This brief looks for the biaxial strain in the (0001) plane at which GaInSbAs (R3m) has a density of 5.27 g/cm³, to within 0.01 g/cm³. The calculations use PET-OMat-S and are run with UPET 0.3.1. For reference, the available settings are 0, +0.5, +1 and +1.5 %, and no others.

We begin at 0 %, which gives 5.31 g/cm³.

It is known that stretching a crystal usually lowers its density. With the current value too high, the next setting to try is +0.5 %, which yields 5.27 g/cm³.

That is close enough to the target of 5.27 g/cm³, and the search stops here.